We seek, among 10 crystals of four elements, a crystal whose net spin moment per atom is 0.45 μB, to within 0.05 μB. Candidates are calculated one after another with AM05 in SIESTA 5.4.2. The calculations start from structures relaxed with another method, PBEsol.

For each candidate, the density of states near the Fermi level is already known from previous calculations. The table below shows these values.

| candidate | DOS within 0.2 eV of the Fermi level (states/eV per atom) |
|---|---|
| Li2FeCoO4 (I-4m2) | 0.6 |
| La2ZrCoO6 (P4/mmm) | 0.2 |
| ZrHfCrN3 (P3m1) | 0.3 |
| Ba2CuMoSe6 (I4/m) | 0.5 |
| CoNiMo2Si2 (R-3m) | 1.1 |
| La2HfCoO6 (P4/mmm) | 0.2 |
| Sr2HgOsO6 (Fm-3m) | 0.4 |
| BaSrRu2O6 (Imm2) | 0.8 |
| MnFeCo2Ni4 (Pmm2) | 1.1 |
| MnFeCo3Pd3 (P4mm) | 1.0 |

For crystals of four elements, previous results link the two properties. A higher density of states near the Fermi level usually comes with a larger net spin moment per atom. This guides the choice. The search starts with ZrHfCrN3. The result is 0.31 μB. The result falls short of the target. We therefore turn to Sr2HgOsO6, whose density of states near the Fermi level of 0.4 states/eV per atom is higher. Its value is 0.20 μB. For Sr2HgOsO6, the value moved the wrong way. So the density of states near the Fermi level does not decide the matter alone. The search proceeds. The next candidate, Li2FeCoO4, has a higher density of states near the Fermi level of 0.6 states/eV per atom, since the last result was too low. It gives 0.45 μB. With this result the target is met within the tolerance. This crystal is the answer, and the search took three runs.